The aim is to find the biaxial strain in the (100) plane at which Ta2WCN2 (Amm2) has a volume per atom of 11.27 Å³ to within 0.02 Å³. Each run is a PBE calculation in the unnamed code. Calculations are available only at 0, +0.8, +1.6 and +2.4 %.

At +0.8 %, the first calculation yields 10.96 Å³.

Because stretching a crystal usually gives it more volume, a value that is too low points to +1.6 % as the next setting. That run gives 11.11 Å³.

The last two runs, joined by a straight line, point to about +2.45 %. At +2.4 %, the nearest setting available, the result is 11.26 Å³.

The tolerance is met, and the search concludes.